**The share of Sn replaced by Ge that gives Si5Sn3 (Pm) a chosen lattice parameter b**

The aim is to find the share of Sn replaced by Ge at which the lattice parameter b of Si5Sn3 (Pm) reaches 4.157 Å, within 0.007 Å. Calculations with GFN1-xTB in tblite 0.8.0 answer this. Runs were possible only at the settings 0, 33.3, 66.7 and 100 %.

At 100 %, the calculation yields 4.021 Å.

Since the first setting lies at one end of the range, a result that is too low leaves only one side open. The search moves to 33.3 %. This run gives 4.113 Å.

A straight line through the last two runs reaches the target at about 1 %. The nearest available setting is 0 %. It gives 4.161 Å.

The tolerance is met, and the search stops after three runs.